The volume per atom of NaCl (rock salt) depends on the share of Na replaced by Li. We look for the setting that gives 21.23 Å³, within 0.30 Å³. Each run uses PBE+D3(BJ) in CP2K. Only a fixed set of settings is available: 0, 25, 50, 75 and 100 %.

At 75 % the calculation gives 17.63 Å³.

The result lies too low. A single run cannot show the trend. We test 25 % and get 20.48 Å³.

The value moves toward the target but stops short. We push on to 0 %. This gives 21.75 Å³.

No setting meets the target of 21.23 Å³. The settings 0 % and 25 % are neighbours, and the target lies between their results. Neither result falls within the tolerance. The closest is 0 %, with 21.75 Å³. A straight line between the two results reaches 21.23 Å³ at about 10 %.

For reference, the table collects all runs in order.

```
share replaced (%)  volume per atom (Å³)
75                                 17.63
25                                 20.48
0                                  21.75
```